Looking through crystals that contain magnesium for the right formation energy

Which of the 14 crystals that contain magnesium has a formation energy of -1.8892 eV/atom, give or take 0.0800 eV/atom? I checked one candidate at a time with MACE-MPA-0 calculations in MACE.

I have listed the volume per atom for every candidate below, as known from earlier calculations.

<table>
<tr><th>candidate</th><th>structure</th><th>volume per atom (Å³)</th></tr>
<tr><td>MgSnN2</td><td>P3m1</td><td>14.50</td></tr>
<tr><td>Mg3Hg3SeS5</td><td>P31m</td><td>25.75</td></tr>
<tr><td>Mg2Pb</td><td>antifluorite</td><td>27.54</td></tr>
<tr><td>Mg14ZrSn</td><td>Amm2</td><td>22.57</td></tr>
<tr><td>Mg3Pd3As4</td><td>P-43m</td><td>21.55</td></tr>
<tr><td>MgZn2O3</td><td>Immm</td><td>10.00</td></tr>
<tr><td>MgZn2</td><td>C2/m</td><td>16.85</td></tr>
<tr><td>MgZn3Cd3O7</td><td>Cm</td><td>14.13</td></tr>
<tr><td>MgSnO3</td><td>Pnma</td><td>11.36</td></tr>
<tr><td>MgHfO3</td><td>R-3</td><td>11.81</td></tr>
<tr><td>MgS</td><td>zinc blende</td><td>23.23</td></tr>
<tr><td>MgZnCd2S4</td><td>Amm2</td><td>25.21</td></tr>
<tr><td>Mg4ZnHg3Te6Se2</td><td>Cm</td><td>33.17</td></tr>
<tr><td>MgCdPb2O4</td><td>Pm</td><td>19.78</td></tr>
</table>

For crystals that contain magnesium, previous results suggest that the volume per atom and the formation energy mostly rise together. Candidates with a larger volume per atom should therefore have a higher formation energy, and I chose on that basis.

1. Starting with MgS, I got a formation energy of -1.4209 eV/atom.
2. With the result too high, MgCdPb2O4 came next because of its smaller volume per atom (19.78 Å³). It gave -1.5180 eV/atom.
3. That is too high, so the next candidate needed a smaller volume per atom: MgSnN2, with 14.50 Å³. It gave -0.3022 eV/atom.
4. For MgSnN2 the result went the opposite way from what the volume per atom suggested, so the volume per atom is not the only factor. Since the result was too high, I moved to a crystal with a smaller volume per atom, MgZn2O3 (10.00 Å³), and got -1.9044 eV/atom.

That puts it within the tolerance, so I stopped the search with this crystal.